**Finding the pressure that gives Ga2O3 (R-3c) a chosen density**

At which pressure does the density of Ga2O3 (R-3c) reach 6.366 g/cm³, within 0.020 g/cm³? Calculations with PBE in GPAW 26.7.0 answer this. Calculations are available only at the following settings: 0, 3, 6 and 12 GPa.

The search begins at 0 GPa, where the result is 6.069 g/cm³. The value so far is too low. Since pressure raises the density, the next setting should lie on the side this indicates, so we try 3 GPa. It gives 6.150 g/cm³. A linear estimate from the last two runs puts the target at about 11.0 GPa. The nearest setting we can use is 12 GPa, and it gives 6.373 g/cm³. With this, the target of 6.366 g/cm³ is met within the tolerance, and the search is complete.